The task is to find the biaxial strain in the (0001) plane at which TaVSe4 (P-6m2) has a volume per atom of 20.086 Å³, to within 0.050 Å³. The answer is sought through PBE+D3(BJ) calculations in GPAW. Runs can be performed only at -1.6, -0.8, 0, +0.8 and +1.6 %.

At +1.6 %, the starting point, the result is 20.346 Å³. Given that stretching a crystal usually gives it more volume, a value that is too high points towards +0.8 %. The run at that setting gives 20.102 Å³. The result meets the target within the tolerance, and the search stops here, after two runs.